A target volume per atom among crystals of space group P6_3/mmc

This search goes through 8 crystals of space group P6_3/mmc to find a volume per atom of 10.6 Å³, within 0.7 Å³. One candidate is calculated at a time, using PBE in the unnamed plane-wave code. The table below gives the mean atomic mass of each candidate, known in advance.

```
candidate  mean atomic mass (u)
TiB2                         23
BaZr2                       107
KH                           20
Ta2Ru                       154
YPbF3                        71
NbI                         110
PtH2                         66
AlSbSe3                      77
```

The search relies on a trend seen in earlier results for crystals of space group P6_3/mmc. Those with a higher mean atomic mass mostly have a larger volume per atom.

1. The search starts with TiB2, which gives 9.4 Å³.
2. Too low. The search moves to a higher mean atomic mass and takes YPbF3 (71 u). Its result is 19.0 Å³.
3. Too high. The search moves to a lower mean atomic mass and takes PtH2 (66 u). Its result is 11.5 Å³.

The search ends without a match. Based on the results so far and the rule that guided the search, the wanted crystal should have a mean atomic mass between 23 u and 66 u. None of the untried candidates falls in that range. The closest result was that of PtH2, at 11.5 Å³.